MoS2 (single layer): electron affinity controlled by biaxial strain in its plane

To locate the biaxial strain in its plane that brings the electron affinity of MoS2 (single layer) to 4.840 eV (tolerance 0.030 eV), we carried out a series of r2SCAN calculations with GPAW. Calculations are available only at the following settings: -1.2, 0, +1.2 and +2.4 %.

The first setting, 0 %, gives a value of 4.446 eV. The result is too low. Because one run does not reveal the trend, a further calculation at +2.4 % was carried out, giving 4.830 eV. The result is within the tolerance, so no further runs were required.